This study seeks the pressure that brings the lattice parameter c of Sr2TaBiO6 (Pmm2) to 5.292 Å, within 0.010 Å, by means of LDA calculations with SIESTA. The set of settings at which runs were possible comprises 0, 2, 4 and 6 GPa and no others.

We begin at 0 GPa, which gives 5.319 Å.

The value obtained so far is too high. Since pressure usually shortens the lattice parameters, the next run used 2 GPa, which gave 5.256 Å.

With the target of 5.292 Å falling between the results for 0 GPa and 2 GPa, and no further setting available between them, the search ends without a result inside the tolerance. The nearest value, 5.319 Å, is obtained for 0 GPa. By linear interpolation, the target would correspond to approximately 0.9 GPa.